**Search over biaxial strain in the (001) plane for a target band gap in Ge6TeSe3S2 (P1)**

Below, the biaxial strain in the (001) plane is varied for Ge6TeSe3S2 (P1) until its band gap lies within 0.04 eV of 0.11 eV. The calculations were done in VASP 6.6.1 with mBJ. The structures used here are not relaxed with the same method. They were relaxed earlier with PBEsol. Keep in mind that runs exist for -3, -2, -1 and 0 % only.

Starting at −2 %, we obtain 0.21 eV. This value is too high. With only one run we cannot tell in which direction to move, so we try −1 % next and get 0.31 eV. From a linear estimate based on the last two runs, the target should lie at about −3.0 %. Running at −3 %, the closest available setting, gives 0.00 eV. Neither −3 % nor −2 %, which are adjacent settings, gives a result within the tolerance, although 0.11 eV falls between their results. Of the two, −2 % is closer, with 0.21 eV. A linear estimate places the crossing at about −2.5 %.